Finding the biaxial strain in the (100) plane at which GeS2 (I-42d) reaches a target band gap

To find the biaxial strain in the (100) plane that gives GeS2 (I-42d) a band gap of 2.26 eV (within 0.01 eV), I ran a series of PBEsol calculations in GPAW. Runs can be set up at -1, 0, +1 and +2 %, but not at any setting other than these.

A first run at 0 % comes out at 2.31 eV. This is too high. One run does not show which direction to move in, so the second run is at -1 %, giving 2.26 eV. That is within the tolerance, so -1 % is the answer, with a value of 2.26 eV. The search took two runs.